The task: find the pressure that gives MgPbSeS (R3m) a minimum direct gap of 2.955 eV, within 0.010 eV. We use HSE06@PBE in GPAW. We use crystal structures that PBE relaxed beforehand. The available runs use 0, 2, 4 and 6 GPa, and nothing lies in between.

A first run at 0 GPa returns 2.766 eV. The search starts at the end of the available range, but the value there is too low. As a result, every remaining candidate lies on one side, and 4 GPa comes next. It yields 2.898 eV.

Drawing a straight line through the last two results, we expect the target at about 5.7 GPa. The closest setting we can use is 6 GPa, which yields 2.957 eV. The search ends here, since the result matches 2.955 eV within the tolerance.